We determine, through calculations with PET-OMAD-S in UPET, the biaxial strain in the (0001) plane at which the in-plane stress of AlGa3O6 (R3) equals 4.28 GPa within 0.90 GPa. Runs were possible at -2, -1, +1 and +2 % and at no other settings, which limits the question to these points.

Starting at +2 %, the calculation returns 8.75 GPa. The value so far was too high. Because more stretching needs more tensile stress, the next run used -1 %, which gave -4.74 GPa. A linear estimate from the last two runs points to about +1.0 %, so we run at +1 %, the closest available setting, and obtain 4.47 GPa. This lies within the tolerance, so the search ends here.